The aim is to find, among 9 films with (100) faces, one whose ionisation energy is 5.61 eV within 0.07 eV. Candidates are done one at a time, with PBEsol in VASP 6.6.1. The candidates and their mean nearest-neighbour distances from earlier calculations are listed in the table.

```
candidate	crystal structure	film	mean nearest-neighbour distance (Å)
In2Te5(100)	I4/m	12.0 Å	2.81
Si2Ge2SnC(100)	Imm2	3.6 Å	2.13
Zn2GeSn2O8(100)	C2/m	5.2 Å	1.93
MgSiO3(100)	C2/m	10.3 Å	1.77
Al4GaAs5(100)	Imm2	4.0 Å	2.40
SnPbOF2(100)	Pmmn	15.9 Å	2.24
BaZrS3(100)	Pnma	3.5 Å	2.57
Al5As4P(100)	I-4m2	8.0 Å	2.41
Mg3TeSeS(100)	Imm2	6.4 Å	2.51
```

Among films with (100) faces, those with a larger mean nearest-neighbour distance mostly have a lower ionisation energy. Earlier results show this. The search uses it.

1. The first candidate is BaZrS3(100). Its ionisation energy comes out at 4.79 eV.
2. The result lies below the target. Next is SnPbOF2(100), with a smaller mean nearest-neighbour distance of 2.24 Å. It gives 5.91 eV.
3. The linear estimate from the last two results is a mean nearest-neighbour distance of about 2.33 Å. Among the remaining candidates, Al4GaAs5(100) is nearest, with 2.40 Å. The result is 5.57 eV.

Its value meets the target of 5.61 eV. This is the crystal that was looked for.